Calculations with PBEsol in the unnamed plane-wave code are used to find, among 17 crystals that contain niobium, a crystal whose elastic constant C13 equals 189.74 GPa to within 6.00 GPa. Only one candidate is calculated at a time. For each candidate, the formation energy has been obtained in earlier calculations. These values are collected in the table below.

| candidate | formation energy (eV/atom) |
|---|---|
| Nb4MoCN4 (P3m1) | -0.9812 |
| ScNbS4 (I-4) | -1.0534 |
| Nb3P2C (R32) | -0.6249 |
| Ti3NbN4 (P4/mmm) | -1.7310 |
| NbNi3 (P6_3/mmc) | -0.3170 |
| NbMoSi4 (P4/mmm) | -0.5809 |
| NbWC (P3m1) | -0.3551 |
| NbAl2W5 (P-4m2) | -0.1187 |
| NbRu2 (I4/mmm) | -0.0340 |
| TiNbAl6 (P4/mmm) | -0.4183 |
| NbPtIrRu (P4mm) | -0.2154 |
| ZrNbV2N4 (P4/mmm) | -1.2568 |
| LiNbO3 (R3c) | -2.6298 |
| HfTiNbN3 (I4mm) | -1.6482 |
| NbSi2 (P6_422) | -0.6634 |
| NbPd (P4/nmm) | -0.2912 |
| BaNbSb2 (I4/mmm) | -0.5700 |

In earlier results for crystals that contain niobium, the formation energy and the elastic constant C13 mostly increase together. This relation, limited to crystals that contain niobium, served as a guide in the search.

The calculation for HfTiNbN3, chosen as the first candidate, gives 112.78 GPa. Since the value is too low, the search moves to a higher formation energy. For NbSi2, with -0.6634 eV/atom, 82.81 GPa is obtained. Contrary to the expected trend, the value for NbSi2 lies further from the target. This shows that the formation energy is not the only relevant factor, and further candidates are calculated. As the value falls short of the target, a candidate with a higher formation energy is chosen, namely NbRu2 (-0.0340 eV/atom), which yields 188.33 GPa. As this value lies within the tolerance of the target, the search among the crystals was concluded with this candidate.